Crystal selection by band gap among crystals that contain sodium

The question is which of 13 crystals that contain sodium has a band gap equal to 3.100 eV to within 0.100 eV. Candidates are calculated one after another with PBE0, using VASP 6.6.1. Prior to these calculations, all structures were relaxed with PBE. Known values of mean atomic mass for all candidates:

```
candidate             mean atomic mass (u)
NaLi2Ga3Se3S3 (P31m)                    48
Na2BiSbSe4 (Imma)                       87
NaZr2BiO6 (C2/m)                        51
NaTi2BiO6 (C2/m)                        42
NaSc3HgSb2As2 (Cmm2)                    84
NaLiS2 (P3m1)                           24
NaCrP2S7 (C2)                           33
Na2BrF (Pmmn)                           36
Na3SbSe2S2 (Fmm2)                       52
Na3CuO2 (R-3c)                          27
NaSc3HgSb4 (P-43m)                      94
Na3AsH6O7 (R3)                          15
Na5CoSO2 (P4/mmm)                       26
```

Earlier results for crystals that contain sodium show that those with a higher mean atomic mass mostly have a smaller band gap. This guides the choice of candidates. The search begins with NaSc3HgSb2As2, which gives 1.464 eV. The value is too low. Na3SbSe2S2, with its lower mean atomic mass of 52 u, is calculated next and yields 3.122 eV. This crystal is the one sought, and the search ends.